Target: minimum direct gap of Hf2GeN4 (I-42d) equal to 1.475 eV ± 0.008 eV, varying the strain along [001] under uniaxial stress. Method: PBEsol, run in the unnamed code. Only the settings -2.4, -1.2, 0, +1.2 and +2.4 % can be computed.

A first calculation at +1.2 % returns 1.567 eV. Too high. With one point the direction is undetermined, so the next run is at -1.2 %: 1.492 eV. The previous step did not go far enough, so the setting is moved on in the same direction, to -2.4 %. This gives 1.451 eV. The target 1.475 eV is bracketed by the results for the adjacent settings -2.4 % and -1.2 %, and neither result is within the tolerance. Of the two, -1.2 % comes closer, at 1.492 eV. Interpolating linearly, the target would be reached near -1.7 %.